### Which share of Al replaced by Co gives Al (fcc) the wanted density

For Al (fcc), the share of Al replaced by Co is varied until the density reaches 5.4 g/cm³, within 0.4 g/cm³. Each value comes from PBEsol in GPAW 26.7.0. Only the settings 0, 25, 50, 75 and 100 % are available for runs.

We start at 25 % and obtain 4.3 g/cm³. That is too low, and one run does not show which way to go, so a second run is made at 75 %. It gives 7.6 g/cm³. The last two runs, joined by a straight line, point to about 42 %. The closest setting we can use is 50 %, giving 6.3 g/cm³. Between 25 % and 50 % there is no further setting, and the target 5.4 g/cm³ lies between their results. Neither is within the tolerance. The closest result is 6.3 g/cm³, from 50 %. Interpolating linearly, the target would be met at about 39 %.